The question addressed here is which of 12 films with (11-20) faces has an electron affinity of 4.46 eV, within 0.09 eV. The electron affinity is calculated for one candidate at a time with SCAN in VASP. The atomic positions and cell shapes were taken from earlier relaxations carried out with PBE. Earlier calculations provide the band gap of each candidate, as listed in the following table.

```
candidate,crystal structure,film,band gap (eV)
MgAl2N2(11-20),R-3m,9.1 Å,0.986
BN(11-20),wurtzite,10.2 Å,4.544
BeSnAs2(11-20),R3m,4.0 Å,0.915
Al3Sb2As(11-20),P3m1,6.4 Å,0.276
AlInSbAs(11-20),R3m,4.4 Å,1.657
Mg3Bi2(11-20),P-3m1,4.7 Å,1.062
Al2BAs3(11-20),P3m1,7.7 Å,1.095
ScAlN2(11-20),R-3m,9.2 Å,1.349
ZnCdBrN(11-20),R3m,6.9 Å,0.746
CsNaCl2(11-20),R-3m,11.1 Å,4.860
Cd5Te4S(11-20),R3m,9.2 Å,1.617
AlN(11-20),wurtzite,6.3 Å,3.236
```

The choice of candidates rests on earlier findings for films with (11-20) faces, according to which their band gaps and electron affinities mostly vary in opposite directions.

Starting with Cd5Te4S(11-20), the calculated electron affinity amounts to 4.04 eV. This result is too low, so a crystal with a smaller band gap is taken next: Mg3Bi2(11-20), whose band gap is 1.062 eV. It gives 3.63 eV. The result for Mg3Bi2(11-20) moved away from the target, contrary to the rule of thumb, which shows that the band gap does not determine the outcome alone. The search continues nonetheless. As the result is too low, Al3Sb2As(11-20) is chosen next, its band gap of 0.276 eV being smaller. It produces 4.99 eV. A linear estimate based on the last two calculations gives a band gap of approximately 0.582 eV. The search continues with ZnCdBrN(11-20), whose band gap of 0.746 eV is the nearest available, and obtains 4.69 eV. Because this value is above the target, the next calculation concerns MgAl2N2(11-20), whose band gap is larger, at 0.986 eV. It returns 3.15 eV. Since the value falls short of the target, the search turns to a crystal with a smaller band gap, namely BeSnAs2(11-20) (0.915 eV). The result is 4.47 eV. This crystal is therefore the one sought, and the search concludes.